Calculations with LDA in CP2K 2026.2 serve to establish the biaxial strain in the (11-20) plane at which AlGaIn2O6 (P-6m2) attains a band gap of 1.746 eV, within 0.020 eV. The available runs are restricted to the settings -2, -1, 0, +1 and +2 %.

Starting at +2 %, the calculation returns 1.640 eV.

Because the initial run was made at the extreme setting and its value was too low, the search could continue in one direction only. At +1 % the value is 1.738 eV.

This meets the target within the tolerance, and the search is concluded.